We search 14 crystals of space group P6_3/mmc for a density of 9.588 g/cm³. The tolerance is 0.400 g/cm³. Candidates are calculated one at a time with SevenNet-l3i5 in SevenNet.

The table gives the known mean atomic mass of each candidate:

```json
[
  {"candidate": "GdCuPb", "mean atomic mass (u)": 143},
  {"candidate": "CaNi2Si", "mean atomic mass (u)": 46},
  {"candidate": "Nb4InC3", "mean atomic mass (u)": 65},
  {"candidate": "Cu", "mean atomic mass (u)": 64},
  {"candidate": "NaLiSe2", "mean atomic mass (u)": 47},
  {"candidate": "Ni3Sn", "mean atomic mass (u)": 74},
  {"candidate": "ReB2", "mean atomic mass (u)": 69},
  {"candidate": "TaFe2", "mean atomic mass (u)": 98},
  {"candidate": "GaCuSe2", "mean atomic mass (u)": 73},
  {"candidate": "Mg2Sn", "mean atomic mass (u)": 56},
  {"candidate": "AlCuO2", "mean atomic mass (u)": 31},
  {"candidate": "Ru3Mo", "mean atomic mass (u)": 100},
  {"candidate": "KCuAs", "mean atomic mass (u)": 59},
  {"candidate": "InAu2", "mean atomic mass (u)": 170}
]
```

For crystals of space group P6_3/mmc, mean atomic mass and density tend to rise together. A higher mean atomic mass mostly means a higher density. This trend steers the search.

First candidate: GdCuPb, with a density of 10.126 g/cm³. The last result is too high. So the next candidate has a lower mean atomic mass: Ru3Mo, at 100 u. It gives 11.531 g/cm³. The rule of thumb does not hold for Ru3Mo. Its result moved away from the target. Clearly, the mean atomic mass is not the only factor. We are above the target. We pick a crystal with a lower mean atomic mass. That is Ni3Sn, with 74 u, and it gives 9.470 g/cm³. This is the crystal we wanted. No further candidates are needed.